Tuning the lattice parameter c of Be4Te3Se (P-4m2) by pressure

Task: find the pressure at which Be4Te3Se (P-4m2) has a lattice parameter c of 10.84 Å ± 0.02 Å, using r2SCAN in VASP. The available settings are 0, 2, 4 and 6 GPa, and no others.

The run at 0 GPa comes first and returns 11.05 Å. So far the result is too high, and pressure usually shortens the lattice parameters. The search therefore moves to 2 GPa and obtains 10.94 Å. A straight line through the last two results points to roughly 3.8 GPa. We take 4 GPa, the nearest setting available, and get 10.84 Å. The result is close enough to 10.84 Å, and the search ends here.